Among 8 crystals with the zinc-blende structure, one with an effective hole mass of 0.249 mₑ within 0.008 mₑ is sought. LDA calculations in VASP, one candidate at a time. Below are the band gaps of all candidates, as calculated earlier.

| candidate | band gap (eV) |
|---|---|
| CdS | 1.0 |
| BP | 1.2 |
| GaP | 1.4 |
| MgTe | 2.4 |
| BAs | 1.1 |
| BSb | 0.7 |
| SiGe | 0.4 |
| BN | 4.4 |

Previous results for crystals with the zinc-blende structure mostly pair a larger band gap with a larger effective hole mass, and candidates are chosen accordingly.

First candidate: BP, 0.280 mₑ. The result is too high, which points to a smaller band gap. The next candidate is therefore CdS, with a band gap of 1.0 eV, and it gives 0.253 mₑ. This crystal is the one looked for, and the search ends here.